**Search among crystals of three elements for a specified minimum direct gap**

We sought, among 11 crystals of three elements, a crystal with a minimum direct gap of 1.371 eV, within 0.200 eV. The minimum direct gap was calculated for one candidate at a time with mBJ in VASP. All calculations used structures that had been relaxed beforehand with r2SCAN. The candidates and their known mean atomic mass are as follows.

```
candidate	structure	mean atomic mass (u)
Na2CO3	C2/m	17.66
VAg3O4	C2/c	54.82
NbInO4	Cmmm	45.29
ZrHf3O8	P1	62.89
Al5GaN6	P3m1	24.06
Au5Cl4F	I4/mmm	114.56
TiWO5	C2	44.53
CsCuO	I4/mmm	70.82
ZrGe2O6	Immm	36.94
GaIn3Se4	I-42m	91.26
YTaO4	P2/c	55.64
```

For crystals of three elements, earlier calculations indicate that the minimum direct gap is mostly smaller where the mean atomic mass is higher. This relation informed the order in which candidates were examined.

1. The first candidate is ZrHf3O8, for which the minimum direct gap comes out at 5.233 eV.
2. As the result exceeds the target, we turned to GaIn3Se4, whose mean atomic mass is higher (91.26 u). The calculated value is 0.375 eV.
3. Since the result is too low, a candidate with a lower mean atomic mass was selected, namely CsCuO (70.82 u), which gives 1.816 eV.

The search ended without success. Judging from the values already computed and from the rule by which candidates were chosen, a suitable crystal would have its mean atomic mass in the range 70.82 u to 91.26 u. No remaining candidate meets this condition. Of those calculated, CsCuO came closest, at 1.816 eV.